### Matching a desired change in volume per atom within a set of bismuth-doped crystals

We look for a crystal among 9 bismuth-doped crystals whose change in volume per atom is 1.060 %, to within 0.100 %. Each candidate is calculated in turn with MACE-MPA-0, using MACE 0.3.16. Earlier calculations provide the distance to the site's neighbours for every candidate, as summarised below.

\begin{tabular}{lrrr}
\hline
candidate & crystal structure & defect & mean distance to neighbours (Å) \\
\hline
SiGeO4 & C2 & Bi-doped, cell of 36 atoms & 2.165 \\
In2CdSnAs4 & I-42m & Bi-doped, cell of 32 atoms & 2.795 \\
InS & Pnnm & Bi-doped, cell of 32 atoms & 2.780 \\
Zr2SiGeO8 & I-4 & Bi-doped, cell of 24 atoms & 2.367 \\
SiS2 & I-42d & Bi-doped, cell of 48 atoms & 2.637 \\
BaCaSb4 & Pm & Bi-doped, cell of 24 atoms & 3.035 \\
Ge3Sn3N8 & P-6 & Bi-doped, cell of 28 atoms & 2.175 \\
Ti3WO8 & Cmmm & Bi-doped, cell of 24 atoms & 2.306 \\
GeSnO4 & P-42\_1m & Bi-doped, cell of 24 atoms & 2.181 \\
\hline
\end{tabular}

The choice of candidates is guided by earlier results for bismuth-doped crystals, in which a larger distance to the site's neighbours mostly came with a smaller change in volume per atom. A first calculation, for Bi-doped BaCaSb4, yields 0.750 %. Since the value is too low, the next candidate is Bi-doped InS, with a smaller distance to the site's neighbours of 2.780 Å. Its result is 1.098 %. This is the crystal that was looked for, so the search ends here.